Screening crystals that contain gallium for a target elastic constant C13

To find a crystal among 9 crystals that contain gallium whose elastic constant C13 equals 56.2 GPa within 4.0 GPa, we calculated the elastic constant C13 candidate by candidate using r2SCAN+D4 in the unnamed plane-wave code.

The candidates and their mean nearest-neighbour distance, taken from earlier calculations, are summarised in the following table.

```
candidate   structure  mean nearest-neighbour distance (Å)
Ga2TeSe         P-6m2                               2.4970
GaAlAs2           R3m                               2.4466
Ga3InSe2S2       P3m1                               2.4409
GaAlSb2           R3m                               2.6514
LuGaO3            R-3                               1.9943
GaInCu2O4       P-6m2                               1.8976
Ga2SeS          P-6m2                               2.3915
Ga4TeSe2S        P3m1                               2.4523
AlGaS3            R3c                               2.3667
```

Since earlier results for crystals that contain gallium show that a lower elastic constant C13 is mostly found where the mean nearest-neighbour distance is larger, the search was directed accordingly.

We began with GaAlAs2, for which the calculation yields 36.3 GPa. The value falls short of the target, and we therefore selected AlGaS3, whose mean nearest-neighbour distance of 2.3667 Å is smaller. Its calculation gives 57.3 GPa. The crystal thus meets the target of 56.2 GPa within the tolerance and is the one the search was aimed at.